Which of 12 crystals of three elements has a net spin moment per atom of 0.49 μB, within 0.06 μB? We answer this by calculating the net spin moment per atom of one candidate after another with LAK in VASP. The geometries entering these calculations had been relaxed with PBEsol. Earlier calculations give the density of states near the Fermi level for every candidate, as listed in the following table.

| candidate | structure | DOS within 0.2 eV of the Fermi level (states/eV per atom) |
|---|---|---|
| AlFe2Co | P4/mmm | 0.78 |
| InFeMo | I4mm | 0.51 |
| HfCrN2 | P-6m2 | 0.26 |
| Mn2Co5Ni | P4/mmm | 0.77 |
| CoCuAg | P3m1 | 0.52 |
| Fe2Co3Ni3 | P-4m2 | 0.58 |
| Mn3ZnC | Pm-3m | 0.45 |
| LaMnAl2 | P4/mmm | 0.64 |
| CrFeTe2 | P-3m1 | 1.16 |
| Al2CoNi | Pm | 0.54 |
| In8CdFe | C222 | 0.43 |
| SrFeO2 | P4/mmm | 0.27 |

Among crystals of three elements, a higher density of states near the Fermi level mostly goes with a larger net spin moment per atom, according to earlier results. The search uses this trend.

SrFeO2 is calculated first and gives a net spin moment per atom of 0.90 μB. Being above the target, the result calls for a lower density of states near the Fermi level. The next candidate, HfCrN2 at 0.26 states/eV per atom, gives 0.53 μB. With a result matching 0.49 μB, this crystal is the one sought, identified after two runs.